The question here is what strain along [0001] under uniaxial stress brings the density of states near the Fermi level of Sc (hcp) to 1.78 states/eV per atom, to within 0.01 states/eV per atom. Calculations with PBEsol in VASP 6.6.1 answer it. The runs are limited to the following settings: -4.5, -3, -1.5 and 0 %.

At 0 % the result is 1.91 states/eV per atom.

The value from the first run is too high, and that run used the end setting of the range. So the only settings worth trying are on the opposite side. With -3 % the result is 1.78 states/eV per atom.

Good enough. The search ends here, after two runs in total.